## Adjusting the strain along [001] under uniaxial stress to reach a target density in MoP2 (C2/m)

At which strain along [001] under uniaxial stress does the density of MoP2 (C2/m) reach 5.938 g/cm³? We allow a tolerance of 0.006 g/cm³ and find the answer with r2SCAN calculations in the unnamed code. The settings available to us are limited to -2.4, -1.2, 0, +1.2 and +2.4 %, so the search has to stay within these values.

As a starting point we choose 0 %, and the calculation gives 5.970 g/cm³. The value so far is too high. We know that stretching a crystal usually lowers its density, so the next setting should lie on the side this points to. We try +1.2 %, which gives 5.936 g/cm³. We have reached 5.938 g/cm³ within the tolerance, and the search ends here.